Which of the crystals with the Heusler structure has the Fermi velocity we want

Here's the question. We have 10 crystals with the Heusler structure. Which one has a Fermi velocity of 2.228 ×10⁵ m/s, within 0.300 ×10⁵ m/s? We calculate the Fermi velocity with PBEsol in GPAW, one candidate at a time.

Earlier calculations gave the mean nearest-neighbour distance for every candidate. The table lists them.

| candidate | mean nearest-neighbour distance (Å) |
|---|---|
| AlFe2Mo | 2.5095 |
| TiAlRu2 | 2.6111 |
| VAlOs2 | 2.5899 |
| ScCdAg2 | 2.8744 |
| LuNi2Sn | 2.7305 |
| LiAg2Ge | 2.7307 |
| MnNi2Si | 2.4375 |
| LiInAg2 | 2.8166 |
| LiPdSn2 | 2.8919 |
| ScPd2Sn | 2.8112 |

In crystals with the Heusler structure, earlier results link the two. A larger mean nearest-neighbour distance mostly means a higher Fermi velocity. We let that steer the choice.

The first run is ScPd2Sn, and it gives 4.930 ×10⁵ m/s. That's above the target. We go for a smaller mean nearest-neighbour distance: LuNi2Sn, with 2.7305 Å. Result: 4.008 ×10⁵ m/s. Linear estimate: a mean nearest-neighbour distance of about 2.5747 Å. Closest remaining: VAlOs2, at 2.5899 Å. Value: 3.661 ×10⁵ m/s. Above target. Next is AlFe2Mo, whose mean nearest-neighbour distance is smaller, at 2.5095 Å. We get 1.885 ×10⁵ m/s. So the search ends without a match. From what we have seen, and from the rule we used, the right crystal would have its mean nearest-neighbour distance between 2.5095 Å and 2.5899 Å. No remaining candidate has that. The closest was AlFe2Mo, with 1.885 ×10⁵ m/s.